The question is at which biaxial strain in the (001) plane the Fermi velocity of TiAu2 (I4/mmm) reaches 3.14 ×10⁵ m/s, within 0.02 ×10⁵ m/s. I answered it with r2SCAN calculations in VASP 6.6.1. Runs are restricted to the following settings: -0.8, 0, +0.8 and +1.6 %.

A first calculation at -0.8 % returns 3.46 ×10⁵ m/s.
The opening run was at the limit of the settings and gave too high a value. All other settings are therefore on the same side, and 0 % came next. It returned 3.29 ×10⁵ m/s.
A linear estimate from the last two points puts the target near +0.71 %. The closest setting that can be run is +0.8 %, and it gives 3.15 ×10⁵ m/s.
With 3.15 ×10⁵ m/s at +0.8 %, the target of 3.14 ×10⁵ m/s is met. The search took three runs.